Among 11 crystals of space group R32, we look for one with a band gap of 0.96 eV, within 0.10 eV, calculating the band gap with PBE in GPAW 26.7.0 for one candidate at a time.

Earlier calculations give the mean nearest-neighbour distance for every candidate, as summarised in the following table.

| candidate | mean nearest-neighbour distance (Å) |
|---|---|
| Zr2CdHgS6 | 2.5183 |
| BaAl2PbO6 | 2.0437 |
| AlInSe3 | 2.6212 |
| ScCrO3 | 2.0295 |
| CuAu5 | 2.8810 |
| Ca2Si3C | 2.3097 |
| BaZrAl2O6 | 2.0165 |
| ZrIn2PbO6 | 2.0968 |
| MgZrAl2O6 | 1.9268 |
| Mo3PC2 | 2.2473 |
| MgHfAl2O6 | 1.9269 |

Earlier work on crystals of space group R32 shows that their mean nearest-neighbour distance and band gap mostly move in opposite directions: a larger mean nearest-neighbour distance tends to mean a smaller band gap. This informs our choice.

We begin with BaZrAl2O6, whose band gap comes out at 3.05 eV. The value lies above the target, so we move to Zr2CdHgS6, whose larger mean nearest-neighbour distance of 2.5183 Å should help. It gives 0.90 eV. This is close enough to 0.96 eV to satisfy the tolerance, and we take this crystal as the result.